Goal for GaBP2 (R3m): find the share of Ga replaced by Al at which its lattice parameter c reaches 17.81 Å, within 0.01 Å. We calculate this with PBE in the unnamed code. The available settings are limited to 0, 33.3, 66.7 and 100 %, and the answer must be sought among these.

At 0 % the first run comes out at 17.74 Å.
First run was at the edge of the available settings, and the value fell short. That leaves only settings on one side to try. Running 33.3 % next: 17.82 Å.
That matches 17.81 Å within the tolerance. Search finished.